Strain along the line at right angles to a shortest lattice vector under uniaxial stress and the band gap of GaTe (single layer)

Question: at which strain along the line at right angles to a shortest lattice vector under uniaxial stress does the band gap of GaTe (single layer) reach 1.58 eV, within 0.01 eV? Calculations with PBEsol in SIESTA 5.4.2 answer it. Runs can be made only at 0, +1, +2 and +4 %. Settings in between cannot be run.

At 0 %, the first run gives 1.49 eV.

A value that is too low at an end setting leaves one direction open. The search takes that direction. +2 % gives 1.67 eV.

From the last two runs, a straight line puts the target at about +1.0 %. At +1 % the value is 1.58 eV.

The result is close enough to the target 1.58 eV. No further run is needed.

For reference, all runs are shown below in order of execution.

```
strain (%)  band gap (eV)
0                    1.49
2                    1.67
1                    1.58
```